Finding a crystal with a given band gap among crystals that contain sulfur

The question here is which of 10 crystals that contain sulfur has a band gap of 0.806 eV, within 0.040 eV. The band gap is calculated with rev-vdW-DF2 in VASP, one candidate at a time. Before these calculations, all structures had been relaxed with rVV10. Each candidate's mean atomic mass is known in advance and appears in the table below.

| candidate | mean atomic mass (u) |
|---|---|
| GeSnS2 (Pmc2_1) | 64 |
| TaPtSe2S2 (C2/m) | 100 |
| SnBiSbS4 (R3m) | 83 |
| H12C22SN2O2 (P-1) | 9 |
| Mo2TeS3 (P3m1) | 69 |
| W2MoS6 (Cm) | 73 |
| PtWSe2S2 (C2/m) | 100 |
| TiPtSe2S2 (C2/m) | 78 |
| ScGe2SbS5 (P3m1) | 52 |
| NbPtSe2S2 (C2/m) | 85 |

For crystals that contain sulfur, earlier results suggest that a higher mean atomic mass usually comes with a smaller band gap, and the search follows this. The search begins with NbPtSe2S2, and the result is 0.000 eV. Since the value falls short of the target, ScGe2SbS5 was taken next because of its lower mean atomic mass of 52 u. The result is 0.819 eV. This crystal is the one the search was for. It took two runs to find it.